Looking through crystals that contain gallium for a given band gap

We're looking among 11 crystals that contain gallium for one with a band gap of 0.924 eV, give or take 0.080 eV. Each candidate is calculated with PBEsol in Quantum ESPRESSO, one after the other.

So before starting, here is the formation energy of each candidate, as found in earlier calculations.

\begin{tabular}{lrr}
\hline
candidate & structure & formation energy (eV/atom) \\
\hline
GaNiCu & P3m1 & -0.0548 \\
Ga2In2SbP3 & Amm2 & -0.1838 \\
AlGaAg6F12 & R-3m & -1.6819 \\
Al6GaSb7 & I-4m2 & -0.1215 \\
GaIn2N3 & Pm & -0.1798 \\
Ga3As2P & Imm2 & -0.3395 \\
GaInSbP & Pmm2 & -0.1273 \\
Li3GaO3 & R32 & -1.6760 \\
Sc3Al3Ga2N8 & Pm & -1.3388 \\
AlGaIn2S6 & P1 & -0.7047 \\
ScGa2In3Cu6O12 & P-31m & -1.4164 \\
\hline
\end{tabular}

Earlier results for crystals that contain gallium show that those with a higher formation energy mostly have a smaller band gap. That gives us a way to choose the next candidate.

1. First we calculate GaNiCu. The result is 0.000 eV.
2. The value is below the target, so we move to AlGaIn2S6, with its lower formation energy of -0.7047 eV/atom. It gives 1.430 eV.
3. If we draw a straight line through the last two points, the target sits at a formation energy near -0.4747 eV/atom. The closest remaining candidate is Ga3As2P, at -0.3395 eV/atom, which gives 0.852 eV.

That is within the tolerance, so this crystal is the one we were looking for, found after three runs.